For TiSi (Cmmm), the pressure giving a volume per atom of 13.8 Å³ within 0.1 Å³ is located with LDA calculations in CP2K. Results can be obtained at 0, 2.5, 5 and 7.5 GPa and at no intermediate or additional settings.

The first run, at 5 GPa, gives 13.3 Å³. It is known that pressure lowers the volume per atom. With the current value too low, 2.5 GPa was therefore chosen next, and 13.6 Å³ was obtained. A linear estimate from the last two runs puts the target near 0.8 GPa. At 0 GPa, the closest setting available, 13.8 Å³ is obtained. The target of 13.8 Å³ is thus met within the tolerance, and the search is concluded after three runs.